Exercise: which of 12 crystals that contain lead has a minimum direct gap of 0.443 eV, within 0.090 eV? The minimum direct gap is calculated with PBE in VASP 6.6.1, one candidate at a time. Before these calculations, the structures had been relaxed with r2SCAN. Each candidate comes with a known mean atomic mass, shown in the table.

```
candidate	structure	mean atomic mass (u)
Zn2Pb3Te4Se	C2/m	134.17
SrSn2PbO6	P4/mmm	62.82
HfTi2Pb3O9	Cmmm	69.32
Ti2Pb3O7	I4/mmm	69.11
Zr3SnPb2O9	P-3m1	63.38
BaZrHfPbO6	Pmmm	71.02
Pb6TeSe3S2	P2	139.32
Hf3SnPb2O9	P-3m1	80.84
Pb4TeSeS2	C2/m	137.44
Hf2Pb3O7	I4/mmm	90.88
La2HfPbO6	R-3	75.95
HfSn2Pb3O9	Cmmm	78.77
```

What do earlier results tell us? For crystals that contain lead, the minimum direct gap is mostly smaller when the mean atomic mass is higher. We pick candidates with this in mind.

The first candidate is Pb4TeSeS2. Its minimum direct gap comes out as 0.535 eV.

This is too high. So we pick a crystal with a higher mean atomic mass: Pb6TeSe3S2, with 139.32 u. It gives 0.453 eV.

The search ends here, since this crystal is the one we looked for.